### A screen of crystals of three elements by transverse speed of sound

This page records a search among 11 crystals of three elements for a transverse speed of sound of 2.45 km/s (tolerance 0.09 km/s). Each candidate was calculated individually with PBE as implemented in CP2K. Earlier calculations provide the mean nearest-neighbour distance for every candidate, as given in the following table.

\begin{tabular}{lr}
\hline
candidate & mean nearest-neighbour distance (Å) \\
\hline
TiNiGe (half-Heusler) & 2.46 \\
AlAsO4 (I-4) & 1.72 \\
InBN2 (P-4m2) & 1.80 \\
CsCaCl3 (cubic perovskite) & 2.97 \\
Rb2SeBr6 (Fm-3m) & 2.90 \\
Al4Sb3As (R3m) & 2.62 \\
Sc3InN (Pm-3m) & 2.42 \\
TaNiSi (half-Heusler) & 2.45 \\
Al2InBi3 (P3m1) & 2.81 \\
SiGeS4 (I-4) & 2.17 \\
Al3InSb4 (P-43m) & 2.73 \\
\hline
\end{tabular}

Earlier results for crystals of three elements show that those with a larger mean nearest-neighbour distance mostly have a lower transverse speed of sound. This tendency guides the choice of the next candidate.

1. A first calculation on Al4Sb3As yields 2.82 km/s.
2. The value lies above the target. Al2InBi3, whose mean nearest-neighbour distance is larger at 2.81 Å, is therefore calculated next and gives 1.73 km/s.
3. Linear estimate from the last two results: a mean nearest-neighbour distance of about 2.68 Å. The closest remaining candidate is Al3InSb4, at 2.73 Å. It gives 2.45 km/s.

This crystal meets the target within the tolerance and is the one sought.